We want to find the pressure at which Ta3NbS10 (P4mm) has a density of 3.35 g/cm³, with a tolerance of 0.01 g/cm³. To do this, we run PBE calculations in Quantum ESPRESSO at several settings. Runs were not possible at arbitrary settings. We could use 0, 1, 2 and 4 GPa and no others.

Our first calculation is at 0 GPa. The result is 3.30 g/cm³. The result so far is too low. Since pressure raises the density, the next setting should lie on the side that corrects this, so we ran 2 GPa, which gave 3.43 g/cm³. A straight line through the last two runs reaches the target at about 0.8 GPa. The nearest available setting is 1 GPa, which gives 3.36 g/cm³. This result meets the target within the tolerance, so we stopped the search at this point.